Which biaxial strain in the (0001) plane gives ZnSe (wurtzite) a density of 5.274 g/cm³, within 0.010 g/cm³? To find out, we ran PBEsol calculations in VASP 6.6.1 at several settings. Only the settings 0, +1, +2 and +3 % were available for the runs.

The initial setting is 0 %, and it gives 5.345 g/cm³. Because stretching a crystal usually lowers its density, a result that is too high tells us which side of the range to try next. We therefore choose +1 % and obtain 5.271 g/cm³. After two runs, the setting +1 % gives 5.271 g/cm³ and satisfies the target. An interpolation between the calculated points places the exact value of 5.274 g/cm³ near +0.96 %.